For VWO4 (Cmmm), we search for the strain along [010] under uniaxial stress that gives a volume per atom of 10.93 Å³, with a tolerance of 0.01 Å³. The calculations use PBE in VASP. Runs can only be done at the following settings: -1, -0.5, 0, +0.5 and +1 %.

Our starting point is 0 %, with a result of 10.86 Å³. A value that is too low has to be corrected, and because stretching a crystal usually gives it more volume, the correction means going to +0.5 %. That run gives 10.90 Å³. Fitting a straight line to the last two points gives about +0.87 %. The closest setting we can use is +1 %, with a result of 10.93 Å³. This is within the tolerance of the target, so the search stops here.